The task is to identify which of 9 crystals that contain selenium has a density within 0.100 g/cm³ of 5.197 g/cm³, calculating the density with PBE in GPAW 26.7.0 for one candidate at a time.

The mean atomic mass of each candidate is already known and listed below.

```
candidate          mean atomic mass (u)
LiAlSe2 (R3m)                     47.97
Li2GaInSe4 (Pm)                   64.29
BaHg2SnSe4 (I222)                121.64
Pb4SeS3 (Pm-3m)                  125.49
MgZnSe2 (P-4m2)                   61.91
Zn4TeSe3 (P-43m)                  78.25
Pb2TeSe (Cm)                     155.24
In2CdSe4 (I-42m)                  93.99
HfSnSe4 (Cmmm)                   102.18
```

For crystals that contain selenium, earlier results indicate that the density is mostly higher where the mean atomic mass is higher. The choice of candidates follows this trend.

The search begins with BaHg2SnSe4, which gives 6.561 g/cm³.

To bring the value down, In2CdSe4 is chosen for its lower mean atomic mass of 93.99 u. It yields 5.222 g/cm³.

With this result the crystal in question is found, after two runs.